This search goes through 9 crystals that contain strontium for a bulk modulus of 96.2 GPa, within 5.0 GPa. MACE-MPA-0 calculations in MACE treat one candidate at a time.

Below is the formation energy for each candidate, as found in earlier calculations.

```
candidate  structure  formation energy (eV/atom)
Sr2GaAgO4     P4/mmm                      -2.108
Sr5Se4O       I4/mmm                      -2.116
SrCaAu4O8        I-4                      -1.202
SrGa2Pd2      I4/mmm                      -0.725
Rb5Sr2As3     I4/mmm                      -0.534
SrNb2PbO6     P4/mmm                      -2.503
SrMnSn2       I4/mmm                      -0.187
SrCaCu2O4     P4/mmm                      -1.883
BaSrNb2O6      Fm-3m                      -2.909
```

Among crystals that contain strontium, a higher formation energy has mostly gone with a lower bulk modulus in earlier results. The choice follows this trend.

Starting with BaSrNb2O6 gives 162.5 GPa. Since the value is too high, SrCaCu2O4 is tried next for its higher formation energy of -1.883 eV/atom. It gives 112.9 GPa. The last result is too high. A higher formation energy points to SrCaAu4O8 (-1.202 eV/atom), which gives 88.0 GPa. The search stops here. Judging by the results and the rule that guided the search, a crystal with 96.2 GPa should have a formation energy from -1.883 eV/atom to -1.202 eV/atom. No candidate still untried has a formation energy in that window. The closest was SrCaAu4O8, with 88.0 GPa.